This memo records a search for the pressure at which CaTiO3 (cubic perovskite) has a maximum zone-centre phonon frequency without LO shift of 762.7 cm⁻¹, within 2.0 cm⁻¹, using rigid-ion Morse in LAMMPS. The set of permitted settings is 0, 1.5, 3 and 6 GPa. Runs outside this set are not possible.

Starting at 0 GPa, the calculation gives 751.6 cm⁻¹.

First run at an extreme setting: value too low. Remaining settings are all on one side. Next run: 1.5 GPa, result 762.0 cm⁻¹.

This is within tolerance of the target, and the search ends.